Finding the biaxial strain in the (001) plane that gives V2MoO8 (Cmm2) the wanted mean nearest-neighbour distance

Goal: the biaxial strain in the (001) plane that brings the mean nearest-neighbour distance of V2MoO8 (Cmm2) to 1.7428 Å, within 0.0010 Å. Each run is a calculation with CHGNet 0.3.0 in the chgnet package. The calculations can be set up at -2, -1, 0, +1 and +2 %, and at no other settings.

I start at 0 %, which gives 1.7567 Å.

The value so far is too high. Since stretching a crystal usually moves its atoms apart, the next run moves to -2 %, which gives 1.7429 Å.

This lies within the tolerance of the target, so the search ends here.